**Selection by elastic constant C12 among crystals that contain scandium**

Target for this search: an elastic constant C12 of 111.8 GPa, within 5.0 GPa, among 12 crystals that contain scandium. The candidates are calculated one by one with PBE in VASP. The table below lists the formation energy of the candidates, taken from previous calculations.

| candidate | formation energy (eV/atom) |
|---|---|
| Sc3InN4 (Pm-3m) | −1.3070 |
| ScInPN (P3m1) | −0.6398 |
| Sc2AgAu (Heusler) | −0.5607 |
| ScAgS2 (R3m) | −1.2236 |
| ScAlO3 (R3m) | −3.2467 |
| Sc2AlN3 (P-3m1) | −1.6165 |
| Sc3GaC (Pm-3m) | −0.6970 |
| YSc2InN4 (P4/mmm) | −1.2391 |
| Sc3GaGe (Pm-3m) | −0.1763 |
| Sc3GaSi (Pm-3m) | −0.1771 |
| ScAlN2 (P4/mmm) | −1.3855 |
| ScGe4Sn3 (Pm-3m) | 0.0436 |

Earlier results for crystals that contain scandium show that those with a higher formation energy mostly have a lower elastic constant C12. This trend guides the choice of candidates here.

The search began with ScInPN. Its elastic constant C12 came out as 72.0 GPa. As the value is too low, the search moved to a lower formation energy, choosing Sc3InN4 (−1.3070 eV/atom). The calculation gave 115.2 GPa. This identifies the crystal in question, and no further candidates were examined.